Among 10 crystals of space group Pm that contain nitrogen, one with a mean nearest-neighbour distance of 2.26 Å (tolerance 0.02 Å) is sought. Candidates are calculated one after the other with PBEsol in VASP.

The mean atomic mass of each candidate is already known and is listed in the following table.

| candidate | mean atomic mass (u) |
|---|---|
| Ga2In2As3N | 76 |
| Zr3Hf5C2N6 | 80 |
| HfTiRu2N2 | 76 |
| Sc2AlBN4 | 23 |
| Hf3SiGe2N8 | 59 |
| Al4In6As2P7N | 59 |
| GaIn3As2N2 | 74 |
| Hf2GeN4 | 69 |
| Al3Ga3In2N8 | 39 |
| Si3Ge2SnN8 | 33 |

The choice of candidates is guided by earlier results for crystals of space group Pm that contain nitrogen, in which a higher mean atomic mass mostly came with a larger mean nearest-neighbour distance.

We start with HfTiRu2N2, which gives 2.06 Å. This is too low, so a crystal with a higher mean atomic mass is next: Zr3Hf5C2N6, whose mean atomic mass is 80 u. It gives 2.25 Å. The search is complete after two runs, with this crystal as the result.